### Dependence of the volume per atom of HfTi3O8 (Cm) on the biaxial strain in the (010) plane

Calculations with PBEsol, performed in VASP, are used to find the biaxial strain in the (010) plane at which HfTi3O8 (Cm) has a volume per atom of 12.28 Å³, allowing a deviation of 0.03 Å³. Calculations are available only at the settings -1.2, 0, +1.2 and +2.4 %.

Starting at 0 %, the calculation produces 12.47 Å³. The value so far is too high. Since stretching a crystal usually gives it more volume, the next run used -1.2 %, which gave 12.29 Å³. The result falls within the tolerance, which ends the search after two runs.